The task is to find the pressure at which WSnS4 (P2/m) has a volume per atom of 20.03 Å³, to within 0.07 Å³. I use rev-vdW-DF2 in VASP for the runs. Calculations can be run at 0, 1, 2 and 3 GPa, but not at values in between or beyond these.

Starting at 0 GPa, I get 21.05 Å³. So far the result has been too high. Pressure lowers the volume per atom, which is why I chose 2 GPa for the next run. The result was 20.04 Å³. That is within the tolerance, so the search stops here.